The question is which of 10 crystals with the wurtzite structure has a band gap of 1.07 eV, within 0.08 eV. The band gap is calculated for one candidate at a time with PBEsol in the unnamed plane-wave code. For each candidate, the volume per atom is already known from earlier calculations:

| candidate | volume per atom (Å³) |
|---|---|
| GaSb | 28.5 |
| InSb | 34.6 |
| CdSe | 28.1 |
| InAs | 28.2 |
| GaN | 11.4 |
| AlN | 10.5 |
| InBi | 37.9 |
| ZnO | 11.8 |
| CdO | 16.1 |
| ZnTe | 27.9 |

Among crystals with the wurtzite structure, a larger volume per atom has mostly gone with a smaller band gap in earlier results. The choice of candidates follows this trend.

For ZnO, the first candidate, the band gap comes out as 0.70 eV.

Since the result is below the target, the next candidate has a smaller volume per atom. The choice is AlN (10.5 Å³), which gives 4.09 eV.

Since the result is above the target, the next candidate has a larger volume per atom. The choice is GaN (11.4 Å³), which gives 1.88 eV.

Here the screening comes to an end with no hit. The rule behind the search, together with the results so far, calls for a volume per atom between 11.4 Å³ and 11.8 Å³, and the list of untried candidates holds none in that range. With 0.70 eV, the value for ZnO was the closest.